### Screening of crystals that contain silicon for a target density

Calculations with MACE-MPA-0 in MACE were run one candidate at a time to find which of 8 crystals that contain silicon gives a density of 5.47 g/cm³ within 0.20 g/cm³.

For all candidates, the mean atomic mass was available beforehand, as listed below.

| candidate | mean atomic mass (u) |
|---|---|
| Mg2SiGeAs4 (I-4) | 56 |
| Si4Ge3SnC2 (Cm) | 47 |
| Ta3Ru3SiGe2 (P-6) | 113 |
| V2CoNiSi2 (P-4m2) | 46 |
| HfCo2Si (P4/mmm) | 81 |
| Ni2SiGe (Pmn2_1) | 55 |
| Ti2SiGeO8 (I-4) | 27 |
| ZrHfTi2Si8 (Cm) | 49 |

Among crystals that contain silicon, earlier data showed mean atomic mass and density mostly rising together: a higher mean atomic mass usually meant a higher density. Candidates were picked accordingly. The initial candidate, Ti2SiGeO8, yielded a density of 4.77 g/cm³. With the result too low, the search moved to a higher mean atomic mass: V2CoNiSi2 (46 u), which gave 5.58 g/cm³. This crystal matched the requirement, and the search ended after two runs.